We want the thickness of a film with (110) faces that brings the ionisation energy of LiBO2 (I-42d) to 6.531 eV, with a tolerance of 0.010 eV. To find it, we run calculations with PW91 in GPAW 26.7.0 at several settings. The structures used here were relaxed beforehand with PBE. For this exercise, a calculation can be done at 4.5, 6, 7.4 and 8.9 Å, but not in between or beyond these values.

We start at 6 Å. The result is 6.480 eV.

The result falls short, and we do not yet know which way to move. Trying 7.4 Å gives 6.533 eV. The result falls within the tolerance, so the search is finished after two runs.